Among 12 crystals that contain indium, the one with a longitudinal speed of sound of 3.53 km/s, within 0.08 km/s, was sought. The longitudinal speed of sound was calculated for one candidate at a time with PET-MAD-S 1.6+D3(BJ) in UPET 0.3.1.

Earlier calculations have provided the volume per atom for each candidate. These values are given below.

\begin{tabular}{lr}
\hline
candidate & volume per atom (Å³) \\
\hline
Ga6In6Sb9As2P (P1) & 29.458 \\
AlGaIn2S6 (R3) & 19.657 \\
NbInF8 (Amm2) & 12.316 \\
Ga3In2SbAs4 (I-4m2) & 25.725 \\
In2SeS (Pmn2\_1) & 25.241 \\
AlIn4Sb5 (R3m) & 33.288 \\
AlGaIn2Sb4 (Pmm2) & 31.486 \\
InAs (wurtzite) & 27.991 \\
In2SbP (P-4m2) & 29.585 \\
Al3GaIn4Sb8 (I-4m2) & 31.547 \\
YSc2InN4 (R-3m) & 12.292 \\
InSb (wurtzite) & 34.390 \\
\hline
\end{tabular}

Among crystals that contain indium, a larger volume per atom has been found in earlier results to go mostly with a lower longitudinal speed of sound, and the choice of candidates was guided accordingly.

1. The search was begun with AlIn4Sb5, for which 3.72 km/s was obtained.
2. A crystal with a larger volume per atom was needed after this high value, and InSb, at 34.390 Å³, was calculated, giving 3.56 km/s.

The result matches the target of 3.53 km/s, and the search among the crystals was ended.